## Which biaxial strain in the (001) plane gives the wanted minimum direct gap for YSc2GaN4 (P4/mmm)

I look for the biaxial strain in the (001) plane that gives YSc2GaN4 (P4/mmm) a minimum direct gap of 0.24 eV, within 0.01 eV. Method: PBE, run in Quantum ESPRESSO 7.5. My choice is limited to -1.5, -0.75, 0, +0.75 and +1.5 %.

The first run, at +0.75 %, gives 0.32 eV. Too high. One run does not show which way to go, so I try -0.75 %. It gives 0.27 eV. A linear estimate gives about -1.65 %. I take -1.5 %, the nearest setting, and get 0.24 eV. That meets the target of 0.24 eV, and I end the search.